Finding the pressure that gives Ga2InAsP2 (P3m1) the wanted volume per atom

This memo tracks a search on Ga2InAsP2 (P3m1). The pressure is varied until the volume per atom is 22.0 Å³ within 0.1 Å³. All runs use PET-MAD-S 1.6 in UPET 0.3.1. The run grid is fixed at 0, 2, 4 and 6 GPa. Points between these settings cannot be run.

At 0 GPa, the first calculation gives 22.9 Å³. It is known that pressure lowers the volume per atom. The value is too high, so 2 GPa is the next setting. It gives 22.2 Å³. The change helped but fell short. A run further out, at 4 GPa, gives 21.7 Å³. The search ends without a match. 2 GPa and 4 GPa are neighbours, and their results bracket 22.0 Å³. Both miss the tolerance. The closest is 2 GPa at 22.2 Å³. Linear interpolation puts the target near 2.8 GPa.